The aim is to find, among 8 crystals that contain vanadium, one with a bulk modulus of 228 GPa, within 6 GPa. Candidates are calculated one by one with HISS in the unnamed code.

Earlier calculations give the volume per atom of each candidate:

```
candidate,structure,volume per atom (Å³)
Ti2VC3,Immm,9.4
Ta3VC4,Pm-3m,10.4
LuScV2O8,I-4m2,12.1
V6SnSb,Pm-3,14.5
VSnO4,Cmmm,10.6
HfVSn2O8,Immm,11.4
TaV3C4,Pm-3m,9.3
V6GeSn,Pm-3,13.8
```

Among crystals that contain vanadium, a larger volume per atom has mostly gone with a lower bulk modulus in earlier results. The choice follows this trend.

1. The first candidate is VSnO4, with a bulk modulus of 266 GPa.
2. The last result is too high. A larger volume per atom points to HfVSn2O8 (11.4 Å³), which gives 246 GPa.
3. A linear estimate from the last two results gives a volume per atom of about 12.1 Å³. The closest remaining candidate is LuScV2O8, with 12.1 Å³. It gives 162 GPa.

The search ends here without a match. Going by the results so far and the search rule, the wanted crystal should have a volume per atom between 11.4 Å³ and 12.1 Å³. None of the untried candidates falls in that range. The closest result was that of HfVSn2O8, at 246 GPa.